# Share of Ge replaced by Si as a route to a target density in ZnGeO3 (R3c)

Calculations with PBEsol in the unnamed code are used to find at which share of Ge replaced by Si the density of ZnGeO3 (R3c) comes to 6.393 g/cm³, within 0.040 g/cm³. Runs could be performed at 0, 25, 75 and 100 % and at no other settings.

The first run, at 75 %, gives 5.830 g/cm³. With the result too low and no direction yet known, a second run is made at 25 %, giving 6.266 g/cm³. The last two runs, joined by a straight line, point to about 10 %. The closest available setting, 0 %, gives 6.466 g/cm³. For the neighbouring settings 0 % and 25 %, the results fall on either side of 6.393 g/cm³ and both lie outside the tolerance. 0 % is the closer, with 6.466 g/cm³. A straight line between the two results meets the target at about 9 %.